This entry determines the biaxial strain in the (001) plane at which CrW3O12 (Cm) attains a volume per atom of 14.39 Å³, within a tolerance of 0.03 Å³. The calculations use MACE-MPA-0 and were run in MACE. It should be understood that results can be obtained solely at 0, +1, +2 and +3 %.

A first calculation at 0 % yields 14.19 Å³. The next run uses +2 % and gives 14.63 Å³. This setting was chosen because the value so far was too low, and stretching a crystal usually gives it more volume.

On a linear estimate from the preceding two runs, the target should be met near +0.9 %. The next run is at +1 %, the nearest setting available, and gives 14.41 Å³. It agrees with the target of 14.39 Å³ within the tolerance, which concludes the search.